The question is at which pressure the volume per atom of Co (fcc) reaches 9.82 Å³, within 0.03 Å³. I answered it with PBEsol calculations in GPAW 26.7.0. Only 0, 5, 10 and 20 GPa are available as settings for the runs.

The first run is at 0 GPa and gives 10.50 Å³.

So far the value is too high. The next setting follows from the fact that pressure lowers the volume per atom, which points to 5 GPa. Its result is 10.30 Å³.

A straight line through the last two runs reaches the target at about 17.0 GPa. The nearest available setting is 20 GPa, which gives 9.81 Å³.

With this result inside the tolerance, the search is complete after three runs.

The table below lists every run from the steps above in chronological order.

```
pressure (GPa),volume per atom (Å³)
0,10.50
5,10.30
20,9.81
```